Which of the 10 crystals of space group Pmmm that contain ruthenium has a formation energy of -0.63 eV/atom, within 0.09 eV/atom, is found by calculating candidates in turn with PBEsol in VASP 6.6.1.

Earlier calculations give the mean nearest-neighbour distance for each candidate, as listed below.

```
candidate	mean nearest-neighbour distance (Å)
TaRuO4	1.9802
Co2NiRuSi8	2.3150
InCuAgRu	2.7155
NiCuRu2	2.5335
TiTaPtRu	2.7180
V3RuO8	1.8919
Co2PdRuSi8	2.3222
CoRu3Si8	2.3740
Co2PtRuSi8	2.3254
Ru2NClF2	2.0805
```

Earlier results for crystals of space group Pmmm that contain ruthenium show that those with a larger mean nearest-neighbour distance mostly have a higher formation energy. This guides the choice of the next candidate.

1. The search begins with TaRuO4, which gives -1.96 eV/atom.
2. Too low, so a larger mean nearest-neighbour distance is chosen: NiCuRu2, at 2.5335 Å. Result: 0.28 eV/atom.
3. A line through the last two points meets the target at a mean nearest-neighbour distance of about 2.3087 Å. Co2NiRuSi8, with 2.3150 Å, lies closest and yields -0.51 eV/atom.
4. The value is above the target. The next candidate, Ru2NClF2, has a smaller mean nearest-neighbour distance of 2.0805 Å and yields -0.60 eV/atom.

The tolerance is met, and the search ends with this crystal.